Finding the biaxial strain in the (010) plane at which YNbO4 (P2/c) reaches a target in-plane stress

At which biaxial strain in the (010) plane does the in-plane stress of YNbO4 (P2/c) come to -5.7 GPa, within 0.6 GPa? This was determined from SevenNet-l3i5 calculations in SevenNet 0.13.0. Only the settings -2, -1, +1 and +2 % are accessible in the present set of runs.

Starting from -1 %, we obtain -3.0 GPa. At this stage the result was too high. It is known that more stretching needs more tensile stress, so -2 % was chosen next, giving -6.1 GPa. This lies within the tolerance, and the search for -5.7 GPa ended after two runs. A value of exactly -5.7 GPa corresponds, by interpolation, to roughly -1.87 %.